This search covers 8 crystals of space group I4/mmm. It looks for a volume per atom of 10.30 Å³, within 0.50 Å³. Each run is an LDA calculation in CP2K for a single candidate.

Known mean atomic masses of the candidates:

| candidate | mean atomic mass (u) |
|---|---|
| TiAl2 | 34 |
| Cd4PbS5 | 82 |
| Cs2NaLaBr2Cl4 | 73 |
| In3Sb2P | 103 |
| TlNi2S2 | 77 |
| ScNi2Si2 | 44 |
| Zr2Pb3Se7 | 113 |
| Cd2SiO4 | 45 |

For crystals of space group I4/mmm, earlier results link the mean atomic mass to the volume per atom. A higher mean atomic mass mostly means a larger volume per atom. Candidates are chosen accordingly. First, Zr2Pb3Se7 is tried. Its volume per atom is 26.79 Å³. Too high. The next pick is Cd2SiO4, whose mean atomic mass is lower, at 45 u. It gives 10.25 Å³. Its value meets the target of 10.30 Å³ within the tolerance. The search stops with this crystal.